This page records a search for the pressure that gives LaAgO2 (R-3m) a volume per atom of 18.3 Å³, within 0.1 Å³. All runs were made with r2SCAN+D3(BJ) in VASP. Runs can be performed at the following settings only: 0, 2.5, 5 and 10 GPa.

A starting run at 0 GPa yields 19.2 Å³.

Because pressure lowers the volume per atom, a value that is too high indicates on which side the next setting should lie. The setting 5 GPa was taken and yielded 18.3 Å³. With this, the target of 18.3 Å³ is met within the tolerance, and the search is ended.